Target maximum zone-centre phonon frequency without LO shift of ZnCdF4 (Cmmm): determination of the pressure

Target: a maximum zone-centre phonon frequency without LO shift of 573.5 cm⁻¹ for ZnCdF4 (Cmmm), within 4.0 cm⁻¹, set by pressure. Runs use PBEsol in GPAW. The choice of setting is restricted to 0, 3, 6, 9 and 12 GPa.

At 9 GPa, the first result is 553.4 cm⁻¹. Too low, with no direction known from one run. A second run at 6 GPa gives 532.1 cm⁻¹.

A linear estimate from the last two runs puts the target near 11.8 GPa. The closest setting available is 12 GPa, which gives 572.3 cm⁻¹. The result is within the tolerance, so the search stops here, after three runs.